We determine, through calculations with PBEsol in SIESTA, the strain along [100] under uniaxial stress at which the net spin moment per atom of Ba2TaRuO6 (P4/mmm) equals 0.047 μB within 0.004 μB. The crystal structures used here had been relaxed beforehand with a different method, r2SCAN. Runs were possible at -3, -2, -1 and 0 % and at no other settings, which limits the question to these points.

Starting at 0 %, the calculation returns 0.090 μB. With the first run at a limit of the range and its value too high, the search could move in one direction only. It turned next to −2 %, and the result was 0.048 μB. That is close enough to the target of 0.047 μB, and the search is complete after two runs.